**The pressure that gives GaInO3 (C2/m) a chosen mean nearest-neighbour distance**

Here, PBE calculations in VASP locate the pressure that gives GaInO3 (C2/m) a mean nearest-neighbour distance of 1.912 Å to within 0.002 Å. Runs are possible at 0, 2.5, 5 and 10 GPa only.

The first run, at 0 GPa, gives 1.925 Å. The current value is too high. It is known that pressure usually brings the atoms closer together. This points the search to 2.5 GPa, and the run there gives 1.917 Å. A straight line through the last two runs reaches the target at about 4.1 GPa. The nearest available setting is 5 GPa, and it gives 1.909 Å. The search ends without a match. The results for 2.5 GPa and 5 GPa, two adjacent settings, enclose 1.912 Å but both miss the tolerance. Of the two, 5 GPa comes closest with 1.909 Å. Interpolating linearly between them gives an estimate of about 4.1 GPa.